Take 9 crystals that contain germanium. We look for a band gap of 4.277 eV, with a tolerance of 0.200 eV. We calculate one crystal after another with GLLB-SC in GPAW 26.7.0. The geometries were fixed in advance. They had been relaxed with PBE.

One thing is known in advance: the mean atomic mass. This table gives it for each candidate.

| candidate | structure | mean atomic mass (u) |
|---|---|---|
| TiGeO4 | P-42_1m | 31 |
| Hf3Ge3N8 | R3 | 62 |
| MgHg3Ge2Se8 | C2 | 100 |
| GeO2 | Pnma | 35 |
| ZrGe3O8 | C222 | 36 |
| Zr2HfGeO8 | P-4m2 | 47 |
| Si10GeSn | Cm | 39 |
| SiGeSnN4 | Pm | 39 |
| SiGeN2O | Cm | 29 |

Among crystals that contain germanium, earlier results link the two properties. A higher mean atomic mass mostly comes with a smaller band gap. That guides the next choice.

The search begins with SiGeN2O. Its band gap is 5.590 eV. Above target. We go to Zr2HfGeO8, with its higher mean atomic mass of 47 u, and get 2.528 eV. Use the last two results for a linear estimate. It gives a mean atomic mass near 37 u. The best match left is ZrGe3O8, at 36 u, which gives 4.318 eV. This meets 4.277 eV within the tolerance. So the search has found its crystal.